The question is which of 12 crystals of four elements has a band gap of 1.2 eV, within 0.1 eV. The band gap is calculated for one candidate at a time with PBEsol+D3 in SIESTA 5.4.2. Prior to these calculations, the geometries were relaxed using another method, PBEsol. The following table lists the mean atomic mass of the candidates, which is known beforehand.

```
candidate           mean atomic mass (u)
Si4GeSn3C8 (R3m)                    39.8
NaLiP2Se4 (Cm)                      51.0
AlGa3SbAs3 (Cm)                     72.8
LaAl2BiO6 (P4/nbm)                  49.8
LiGa2AgS4 (I-42m)                   47.8
AlGaIn4Sb6 (Cm)                    107.2
AlGaIn2As4 (Cm)                     78.3
Mg4SiGeO8 (P3m1)                    23.3
Sr3LiAsO6 (R-3c)                    40.1
Si2GeSnO8 (Cmm2)                    31.3
Al3Ga2InN6 (P3m1)                   34.9
B3SbAsP (Imm2)                      43.3
```

Among crystals of four elements, band gap mostly falls as mean atomic mass rises according to earlier results. This trend was used to pick the next candidate. A first calculation for AlGa3SbAs3 yields 0.5 eV. As the result is below the target, NaLiP2Se4 was chosen next for its lower mean atomic mass (51.0 u). This gives 0.3 eV. For NaLiP2Se4, the result went the wrong way despite its mean atomic mass. Other factors besides mean atomic mass clearly play a part, so further candidates are calculated. To bring the result up, Al3Ga2InN6 was tried, having a lower mean atomic mass of 34.9 u. It gives 1.2 eV. This crystal meets the tolerance and is the one that was looked for.